**The lattice parameter b of Sn4Se3S5 (Cm) as a function of pressure**

The aim was to find the pressure at which the lattice parameter b of Sn4Se3S5 (Cm) came to 3.706 Å, within 0.003 Å. The runs used MACE-MPA-0+D3(BJ) in MACE 0.3.16. Only a fixed set of settings was available for the simulations: 0, 1, 2 and 4 GPa.

The initial run was made at 4 GPa and gave 3.653 Å. With the current value too low, the search drew on a basic fact: pressure usually shortens the lattice parameters. Following it, the next run was made at 2 GPa and gave 3.676 Å. Fitting a straight line to the last two runs gave an estimate of about -0.6 GPa. The closest available setting was 0 GPa, and it yielded 3.705 Å. This result fell within the tolerance, so no further runs were needed. In all, the search took three runs.

The table that follows records all the runs in the order they took place.

| pressure (GPa) | b (Å) |
|---|---|
| 4 | 3.653 |
| 2 | 3.676 |
| 0 | 3.705 |